Which of these 10 crystals that contain lithium reaches a band gap of 2.134 eV, to within 0.200 eV? Candidates were calculated one by one, G0W0@PBE in VASP 6.6.1. Geometries come from an earlier relaxation with PBEsol. The mean atomic mass of each candidate is already known:

```
candidate	structure	mean atomic mass (u)
Li2SiN2	I4/mmm	14
Li2SiO3	Cmc2_1	15
Li3ICl2	I4/mmm	36
CaLiSb	P4/nmm	56
NaLi2CuO2	I4mm	22
NaLiS	P6_3/mmc	21
KLiS2	P3m1	28
Li6IBrCl4	Cmmm	33
LiGaSeS	Cm	47
Li2BiSbO6	R3	44
```

Earlier results for crystals that contain lithium show that those with a higher mean atomic mass mostly have a smaller band gap. That guides the choice here.

KLiS2 first: 3.124 eV.

Above target, so the next candidate has a higher mean atomic mass: Li6IBrCl4 at 33 u. It gives 7.381 eV.

For Li6IBrCl4 the value moved away from the target. The tendency with mean atomic mass does not hold here. Since the value is too high, a higher mean atomic mass is needed. CaLiSb, with 56 u, gives 1.705 eV.

That is below target. Next is LiGaSeS, with a lower mean atomic mass of 47 u. Result: 1.438 eV.

The result for LiGaSeS moved away from the target, against the rule of thumb, so mean atomic mass is not the only factor. Since the value is too low, a lower mean atomic mass is needed. Li2BiSbO6, with 44 u, gives 2.203 eV.

This crystal meets the target within the tolerance. Total: five runs.